Screening crystals of two elements by minimum direct gap

Among 12 crystals of two elements, we seek one whose minimum direct gap is 5.98 eV within 0.20 eV, calculating candidates one by one with WC+SOC in FLEUR. The calculations start from structures that had been relaxed with PBE. Each candidate's mean atomic mass is known from the outset and appears in the table that follows.

| candidate | structure | mean atomic mass (u) |
|---|---|---|
| Li3Sb | Fm-3m | 36 |
| LiF | rock salt | 13 |
| HfO2 | P4_2/nmc | 70 |
| NaF | rock salt | 21 |
| CsCl | CsCl type | 84 |
| KF | rock salt | 29 |
| CsI | CsCl type | 130 |
| PbTe | rock salt | 167 |
| PbF2 | fluorite | 82 |
| Li3As | Fm-3m | 24 |
| CsBr | CsCl type | 106 |
| PbS | rock salt | 120 |

Earlier results for crystals of two elements show that those with a higher mean atomic mass mostly have a smaller minimum direct gap, and this guides the choice of candidate.

The first candidate is Li3As, whose minimum direct gap comes out at 2.20 eV.

The value lies below the target, and LiF, whose mean atomic mass of 13 u is lower, is tried next. The result is 8.71 eV.

Joining the last two results by a straight line suggests a mean atomic mass near 18 u. Among those left, NaF (21 u) is the nearest and gives 6.05 eV.

The target of 5.98 eV is matched to within the tolerance, and the search among the crystals stops here.